Which of 15 crystals of space group P31m has a transverse speed of sound of 2.073 km/s, within 0.100 km/s? We calculate the transverse speed of sound with MACE-MPA-0 in MACE 0.3.16, one candidate after another. For each candidate, the volume per atom is already known from earlier calculations:

```
candidate       volume per atom (Å³)
B6P5N                         11.157
Zn6Te5S                       28.058
Mg6TeSe5                      28.199
In6P5N                        24.259
ScGa3In2N6                    13.557
Ti5SiC6                       11.804
Si3Ge2PbC6                    12.582
Si5SnC6                       11.424
Zn5CuO6                       12.364
Sc2AlGa3P5N                   20.633
Mg3Si2GeP6                    22.142
ZnBe3Cd2Te3Se3                25.222
TaNbN                         13.672
Pt6Si2Ge                      15.266
Al3B3SbP2N3                   12.745
```

The choice follows a trend from earlier results for crystals of space group P31m: where the volume per atom is larger, the transverse speed of sound is mostly lower.

1. The search starts at ZnBe3Cd2Te3Se3, whose transverse speed of sound is 2.264 km/s.
2. We continue with Zn6Te5S, whose volume per atom is larger at 28.058 Å³, because the last result is too high. This yields 2.020 km/s.

This crystal is the one the search looks for, so it ends here.